At which biaxial strain in the (100) plane does the density of LaPd2Sb2 (P4/nmm) come to 8.288 g/cm³, within 0.005 g/cm³? I answered this with calculations using optB88-vdW in CP2K. Only -1, -0.5, 0, +0.5 and +1 % can be used as settings.

I started at +0.5 %, which gives 8.212 g/cm³. I found the value to be too low. As stretching a crystal usually lowers its density, the next setting to try was 0 %, and it gave 8.232 g/cm³. Drawing a straight line through the two most recent results puts the target at roughly -1.40 %. The nearest setting I can use is -1 %. It gives 8.286 g/cm³. That is close enough to the target of 8.288 g/cm³, and no further runs were needed.